Among 13 crystals of four elements, one with an effective hole mass of 1.096 mₑ (tolerance 0.200 mₑ) is sought. Each candidate is calculated in turn with LDA in SIESTA 5.4.2.

The table lists the band gap of every candidate, as known from earlier calculations.

```
candidate,structure,band gap (eV)
CdPbSeS,P3m1,0.9
ScAlGa2O6,Cm,3.4
TaNb3N4O4,Cm,1.7
ZnCdHgTe3,P3m1,0.4
LiGeBSe4,I-4,1.6
BeCd2HgTe4,Pmm2,0.7
YSc2GaN4,C2/m,0.4
Ga3InSe2S2,P3m1,0.9
Ga3In3WO12,R3,2.2
CaMg2BiAs,P3m1,0.6
Al2Ga3InN6,P3m1,1.1
ZnCd3Te2S2,Cmm2,0.6
MnZnCdS3,Imm2,0.3
```

Earlier results for crystals of four elements show that those with a larger band gap mostly have a larger effective hole mass. This guides the choice. First: ScAlGa2O6, giving 5.023 mₑ. Too high. Next is Al2Ga3InN6, whose band gap is smaller (1.1 eV). Result: 0.596 mₑ. Linear estimate from the last two results: band gap about 1.4 eV. Closest remaining: LiGeBSe4 at 1.6 eV, result 1.013 mₑ. The answer is LiGeBSe4, at 1.013 mₑ, found in three runs.